This search goes through 12 crystals of three elements for a volume per atom of 18.2 Å³, within 0.7 Å³. PBE calculations in VASP 6.6.1 treat one candidate at a time.

Known mean atomic mass of the candidates:

```
candidate  structure  mean atomic mass (u)
Na4TmSb        F-43m                  63.8
MgSi3N         Pm-3m                  24.5
AlB2Sb3         C2/m                  69.0
WB3C2         P6/mmm                  40.0
Zr2BiN2     P4_2/mmc                  83.9
Li3HS          Pm-3m                  10.8
Ga3Mo3Cl       Pm-3m                  76.1
Ti3PdSi        P-6m2                  55.6
Hf3Si2F       I4/mmm                 101.8
PdWSe4         P-6m2                 101.0
CdHg3S4         P3m1                 105.3
LaTlS2        P4/mmm                 101.9
```

The choice is guided by earlier results for crystals of three elements: where the mean atomic mass is higher, the volume per atom is mostly larger as well. Hf3Si2F comes first. Its volume per atom is 20.5 Å³. The result exceeds the target, so a crystal with a lower mean atomic mass follows. Zr2BiN2, with 83.9 u, gives 18.1 Å³. This is the crystal that was looked for, so the search ends.